# Finding a crystal with a target lattice parameter a among crystals of space group P4_12_12

Among 8 crystals of space group P4_12_12, we search for one with a lattice parameter a of 5.2005 Å, within 0.0900 Å, calculating each candidate in turn with SevenNet-l3i5 in SevenNet 0.13.0. We already know the mean atomic mass for all candidates. Here are the values.

```
candidate  mean atomic mass (u)
BaPt2Te3                  151.7
LiGaO2                     27.2
LiAlO2                     16.5
TeO2                       53.2
SiO2                       20.0
BaPt2S3                   103.9
BaPt2Se3                  127.4
SeO2                       37.0
```

Earlier results for crystals of space group P4_12_12 show that those with a higher mean atomic mass mostly have a larger lattice parameter a as well. This trend guides the choice of candidates.

The first candidate is BaPt2Se3, and its lattice parameter a comes out at 7.2199 Å. That is too high, so we pick a crystal with a lower mean atomic mass: SeO2, with 37.0 u. It gives 5.1894 Å. With that, the search finds its crystal and ends.